At which biaxial strain in the (001) plane does the density of ZnSe (zinc blende) reach 5.332 g/cm³, within 0.005 g/cm³? Calculations with PBEsol in SIESTA 5.4.2 are used to find it. Runs are possible at -2.4, -1.6, -0.8 and 0 % only.

A first calculation at 0 % yields 5.234 g/cm³. The search moves to −1.6 %, because the value is too low and stretching a crystal usually lowers its density. At −1.6 % the result is 5.294 g/cm³. The last two results, joined by a straight line, reach the target at about −2.61 %. At −2.4 %, the nearest available setting, the result is 5.329 g/cm³. This matches the target within tolerance. Three runs in total.